Objective: identify which of 8 crystals of space group Cmmm that contain fluorine has a band gap of 3.9 eV, within 0.1 eV. The band gap is calculated for one candidate at a time with r2SCAN in VASP. For each candidate, the volume per atom from earlier calculations is as follows.

| candidate | volume per atom (Å³) |
|---|---|
| Pb2OF2 | 17.80 |
| Na2YS2F | 21.82 |
| Ca2OF2 | 14.36 |
| Na2YTe2F | 28.54 |
| Na2YSe2F | 24.02 |
| Tl6SiGeF14 | 16.74 |
| Y2PF3 | 23.88 |
| Sr2OF2 | 16.96 |

For crystals of space group Cmmm that contain fluorine, earlier results indicate that volume per atom and band gap mostly move in opposite directions: a larger volume per atom goes with a smaller band gap. This relation is used to select candidates.

Run 1, Na2YTe2F: 1.3 eV. Since the value falls short of the target, the search moves to a smaller volume per atom. Tl6SiGeF14, at 16.74 Å³, gives 3.9 eV. This crystal meets the criterion, which concludes the search.